At which pressure does the change in volume per atom of Al3NiPt (P3m1) reach -5.6 %, within 0.4 %? This is determined by calculations with TPSS in VASP. No settings other than 4, 8, 12 and 16 GPa were considered in the calculations.

The first run, at 4 GPa, gives -2.5 %. The extreme setting used first gave too high a value. Consequently, only the settings on one side were left to be tried, and the run with 12 GPa followed, yielding -6.7 %.

The results at 4 GPa and 12 GPa bracket the target. A run at 8 GPa, in between, gives -4.8 %. Although -5.6 % is bracketed by the results for 8 GPa and 12 GPa, which are neighbouring settings, neither result is close enough to it. No finer setting is available. The best result is -4.8 %, for 8 GPa, and linear interpolation puts the target at about 9.7 GPa.